Finding the biaxial strain in the (001) plane that gives MnS (rock salt) the wanted density

The target was a density of 4.40 g/cm³ for MnS (rock salt), with a tolerance of 0.02 g/cm³, and the setting to find was the biaxial strain in the (001) plane. All runs used MACE-MPA-0 in MACE. I was limited to runs at -2.4, -1.2, 0, +1.2 and +2.4 %, so no intermediate settings were tried.

The starting point was 0 %, and the run there gave 4.31 g/cm³. With the result too low, I used the fact that stretching a crystal usually lowers its density to pick the side of the next step. −1.2 % gave 4.39 g/cm³. Since that was close enough to 4.40 g/cm³, no further runs were needed.